The target is a substitution energy of 1.224 eV, within 0.200 eV, among 12 lead-doped crystals. We evaluate the candidates singly with rVV10 in the unnamed plane-wave code.

The table below lists the distance to the site's neighbours of every candidate from earlier calculations.

| candidate | crystal structure | defect | mean distance to neighbours (Å) |
|---|---|---|---|
| SiBi4Te7 | P-3m1 | Pb-doped, cell of 48 atoms | 3.27 |
| TiSe2 | CdI2 type | Pb-doped, cell of 27 atoms | 2.86 |
| GeSb4Te7 | P-3m1 | Pb-doped, cell of 48 atoms | 3.23 |
| Sb2Te2Se | R-3m | Pb-doped, cell of 35 atoms | 3.16 |
| GeSb2Te2Se2 | R3m | Pb-doped, cell of 28 atoms | 3.06 |
| Hf2SnSe3S3 | P3m1 | Pb-doped, cell of 36 atoms | 2.73 |
| GeSb4Te6S | P-3m1 | Pb-doped, cell of 36 atoms | 3.24 |
| Sb4Te3Se3 | C2/m | Pb-doped, cell of 30 atoms | 3.18 |
| Bi3SbTe5Se | Cm | Pb-doped, cell of 40 atoms | 3.23 |
| TaMnTe2Se2 | P-6m2 | Pb-doped, cell of 24 atoms | 3.04 |
| BN | P6_3/mmc | Pb-doped, cell of 48 atoms | 2.26 |
| Bi4Se3S3 | Pm | Pb-doped, cell of 40 atoms | 3.09 |

Earlier results for lead-doped crystals show that those with a larger distance to the site's neighbours mostly have a lower substitution energy. This guides the choice of candidates. The search starts with Pb-doped GeSb4Te6S and yields -0.178 eV. Too low. The next candidate, Pb-doped GeSb2Te2Se2, has a smaller distance to the site's neighbours (3.06 Å) and yields -0.509 eV. The rule of thumb fails for Pb-doped GeSb2Te2Se2, whose result moves away from the target, showing that the distance to the site's neighbours does not settle everything. The search proceeds. Since the value lies below the target, we choose a smaller distance to the site's neighbours and calculate Pb-doped Hf2SnSe3S3 (2.73 Å), which gives 1.136 eV. This crystal is the one the search looks for, so it ends here.